PbS (rock salt): search over strain along [111] under uniaxial stress for a target band gap

Goal: a band gap of 0.77 eV (within 0.01 eV) for PbS (rock salt), to be reached by adjusting the strain along [111] under uniaxial stress. All runs used HSE06@PBE in GPAW. Structures used here came from an earlier relaxation with PBE. The runs were limited to 0, +1.2, +2.4 and +3.6 %. No other settings were possible.

The series began at 0 %, with a result of 0.85 eV.

The first run had used a setting at one end of the range, and its result was too high. Only settings on one side were left, so +1.2 % came next. It gave 0.77 eV. This result was close enough to the target of 0.77 eV, within the tolerance, and the search was finished.